### Finding the biaxial strain in the (001) plane that gives TiCrCN (Cm) the wanted maximum atomic spin moment

The question is at which biaxial strain in the (001) plane the maximum atomic spin moment of TiCrCN (Cm) reaches 1.550 μB, within 0.009 μB. We answer it with PBEsol calculations in Quantum ESPRESSO. We can only run the calculation at a fixed set of settings, namely 0, +1.2, +2.4 and +3.6 %.

So first we try 0 %. That gives 1.491 μB. So the opening run was at the edge of the range, and it gave too low a value. There is no room to go further out, which means every remaining candidate is on one side. We take +1.2 % next and get 1.554 μB.

That meets the target of 1.550 μB within the tolerance. The search took two runs in total. Interpolating between the runs, we'd hit exactly 1.550 μB at about +1.12 %.